We look for the strain along [010] under uniaxial stress that brings the volume per atom of MoB (Cmcm) to 10.16 Å³, within 0.01 Å³, calculating each setting with r2SCAN+D3(BJ)-ATM in the unnamed code. The settings available for the runs are -1.6, -0.8, 0, +0.8 and +1.6 %, and no others.

The first run, at +1.6 %, gives 10.31 Å³. The current value is too high. From physics, stretching a crystal usually gives it more volume. That points us to 0 %, and the run gives 10.23 Å³. From the last two runs, a linear estimate points to −1.40 %. Rounding to the nearest available setting, we run at −1.6 % and obtain 10.16 Å³. That is within the tolerance, and the search ends after three runs.